**A search among crystals that contain aluminium for a given elastic constant C11**

The target is an elastic constant C11 of 329 GPa, within 10 GPa, among 14 crystals that contain aluminium. We evaluate the candidates singly with MACE-MPA-0 in MACE 0.3.16.

Each candidate already has a calculated formation energy, shown in the table.

```json
[
  {"candidate": "TaAl3Ru2 (P4mm)", "formation energy (eV/atom)": -0.5737},
  {"candidate": "Al4GeSb2Te (I-42m)", "formation energy (eV/atom)": -0.1510},
  {"candidate": "AlBiTeO2 (I4mm)", "formation energy (eV/atom)": -1.4154},
  {"candidate": "Al6InSb5P2 (R3m)", "formation energy (eV/atom)": -0.2043},
  {"candidate": "YAlO3 (R3)", "formation energy (eV/atom)": -3.2384},
  {"candidate": "ScAlIn2O6 (P4/mmm)", "formation energy (eV/atom)": -1.9824},
  {"candidate": "Cr4AlCuTe8 (F-43m)", "formation energy (eV/atom)": -0.2635},
  {"candidate": "Nb3AlC2 (P6_3/mmc)", "formation energy (eV/atom)": -0.5761},
  {"candidate": "TaAlRu2 (Heusler)", "formation energy (eV/atom)": -0.7290},
  {"candidate": "Nb4VAlN6 (P3m1)", "formation energy (eV/atom)": -0.9626},
  {"candidate": "YAlGaInO6 (R3)", "formation energy (eV/atom)": -2.5910},
  {"candidate": "Al2Ni7Ge2 (P-6m2)", "formation energy (eV/atom)": -0.3629},
  {"candidate": "ScAl2BiO6 (P4/mmm)", "formation energy (eV/atom)": -2.5718},
  {"candidate": "Ti2AlCo (P4/mmm)", "formation energy (eV/atom)": -0.3021}
]
```

The search draws on earlier results for crystals that contain aluminium, in which the elastic constant C11 is mostly lower where the formation energy is higher.

TaAlRu2 comes first and gives 484 GPa.

Since the value lies above the target, we choose a higher formation energy and calculate Al4GeSb2Te (-0.1510 eV/atom), which gives 74 GPa.

A linear estimate from the last two results suggests a formation energy of about -0.5105 eV/atom. Among those left, TaAl3Ru2 is nearest, at -0.5737 eV/atom. Its result is 324 GPa.

That matches the target of 329 GPa, and the search stops after three runs.